Screening films with (11-20) faces that contain arsenic for a target surface energy

Which of 13 films with (11-20) faces that contain arsenic has a surface energy of 0.69 J/m², within 0.02 J/m²? The candidates are calculated one by one with PET-OMat-S+D3(BJ) in UPET.

Earlier calculations provide the mean nearest-neighbour distance for each candidate, as given in the following table.

```
candidate            crystal structure    film  mean nearest-neighbour distance (Å)
Ga2In3Sb2As3(11-20)                R3m   6.5 Å                               2.6032
Al2AsP(11-20)                      R3m   9.9 Å                               2.3647
Ga2In3As5(11-20)                   R3m   4.2 Å                               2.5078
In4AsP2N(11-20)                    R3m  10.2 Å                               2.4079
Ga4InSbAs4(11-20)                  R3m   8.3 Å                               2.4956
Ga3AsP2(11-20)                    P3m1   3.9 Å                               2.3334
GaInAsP(11-20)                     R3m   8.3 Å                               2.4230
GaInSbAs(11-20)                    R3m   4.3 Å                               2.5371
GaInBiAs(11-20)                    R3m   8.9 Å                               2.5851
CaBe2As2(11-20)                  P-3m1   5.8 Å                               2.3548
GaInAs2(11-20)                    P3m1   6.2 Å                               2.5074
In3As2P(11-20)                    P3m1   4.3 Å                               2.5693
GaAlAs2(11-20)                    P3m1   4.0 Å                               2.4185
```

Among films with (11-20) faces that contain arsenic, a larger mean nearest-neighbour distance has mostly gone with a lower surface energy in earlier results, and the search makes use of this.

The first crystal calculated is In3As2P(11-20), with the result 0.59 J/m². Since the value is too low, a candidate with a smaller mean nearest-neighbour distance follows, namely Ga2In3As5(11-20) with 2.5078 Å. The calculation gives 0.58 J/m². For Ga2In3As5(11-20), the result deviates further from the target, which the rule of thumb does not predict. Factors other than the mean nearest-neighbour distance evidently contribute, and the search continues. With the value too low, GaInAsP(11-20) is chosen next for its smaller mean nearest-neighbour distance of 2.4230 Å. Its result is 0.79 J/m². A straight line through the last two results puts the target at a mean nearest-neighbour distance of about 2.4634 Å. Of those left, Ga4InSbAs4(11-20) comes nearest (2.4956 Å), and it gives 0.68 J/m². The result matches the target of 0.69 J/m², so this is the crystal that was looked for.